# LiAgSe (P2_1): adjusting the biaxial strain in the (001) plane to set the volume per atom

The question is at which biaxial strain in the (001) plane the volume per atom of LiAgSe (P2_1) reaches 18.29 Å³, within 0.02 Å³. I answered it with PBEsol calculations in VASP. Only 0, +0.5, +1 and +1.5 % are available as settings for the runs.

The first run, at 0 %, gives 18.16 Å³. So far the value is too low. The next setting follows from the fact that stretching a crystal usually gives it more volume, which points to +1 %. Its result is 18.34 Å³. The straight line through the two most recent points crosses the target at about +0.72 %. Running at +0.5 %, the nearest option, gives 18.25 Å³. Settings +0.5 % and +1 % are neighbours, and their results enclose 18.29 Å³. Neither is close enough. The nearest result is 18.25 Å³, from +0.5 %. Drawing a straight line between the two, the target would be reached near +0.72 %.